The strain along [001] under uniaxial stress that gives MnFeNi5Pt (Immm) a chosen density

At which strain along [001] under uniaxial stress does the density of MnFeNi5Pt (Immm) come to 10.84 g/cm³, within 0.01 g/cm³? Calculations with PBEsol in VASP 6.6.1 answer this. Only the settings -1, 0, +1 and +2 % are available for this search.

The search begins at 0 %, which yields 10.87 g/cm³.

The current value is too high. It is known that stretching a crystal usually lowers its density. This points the search to +2 %, and the run there gives 10.80 g/cm³.

A linear estimate from the last two runs puts the target near +0.9 %. The run at +1 %, the closest setting available, gives 10.84 g/cm³.

The value falls within the tolerance of the target, which ends the search.

For reference, the table lists each run in the order in which it was performed.

| strain (%) | density (g/cm³) |
|---|---|
| 0 | 10.87 |
| 2 | 10.80 |
| 1 | 10.84 |